A target maximum instantaneous d-shell moment among crystals that contain oxygen

We search 13 crystals that contain oxygen for a maximum instantaneous d-shell moment of 1.56 μB within 0.10 μB, calculating each candidate separately with PBEsol+DMFT in w2dynamics 1.1.5 on the bands of Quantum ESPRESSO 7.5. The crystal structures come from an earlier relaxation with r2SCAN. The DMFT results are for the paramagnetic state at 600 K. The following table lists the maximum lasting d-shell moment for each candidate, taken from earlier calculations.

| candidate | structure | max. lasting moment of a d shell (μB) |
|---|---|---|
| NaTi2O4 | spinel | 0.21 |
| CuO | rock salt | 0.92 |
| BaSrRu2O6 | Imm2 | 1.15 |
| Ba2TiMoO6 | Fm-3m | 1.36 |
| K2HfRuO6 | Fm-3m | 1.14 |
| La2MnGaO6 | R-3 | 3.84 |
| VO | P-62m | 1.43 |
| La4Ni3O8 | I4/mmm | 0.48 |
| Ca2Cr2O5 | P4/mmm | 2.83 |
| HfVO4 | P-42_1m | 0.95 |
| TiVO4 | Pnc2 | 0.93 |
| CaYFe2O5 | P4/mmm | 4.10 |
| ZnCuO2 | P3m1 | 0.95 |

Among crystals that contain oxygen, a larger maximum lasting d-shell moment mostly goes with a larger maximum instantaneous d-shell moment, according to earlier results. The search uses this to pick candidates.

CaYFe2O5 comes first and gives a maximum instantaneous d-shell moment of 4.16 μB. Since the value is too high, we move to a smaller maximum lasting d-shell moment and calculate K2HfRuO6 (1.14 μB), which yields 1.99 μB. The last two results, joined by a straight line, point to a maximum lasting d-shell moment of about 0.55 μB. Of the candidates left, La4Ni3O8 lies closest with 0.48 μB. It gives 1.06 μB. A linear estimate from the last two results places the target near a maximum lasting d-shell moment of 0.83 μB. The closest remaining candidate is CuO, at 0.92 μB, which yields 0.96 μB. Against the rule of thumb, CuO lands further from the target. The maximum lasting d-shell moment alone does not decide the outcome. To raise the value, the next candidate is HfVO4, with a larger maximum lasting d-shell moment of 0.95 μB. It gives 1.53 μB. With this result inside the tolerance, the search is complete.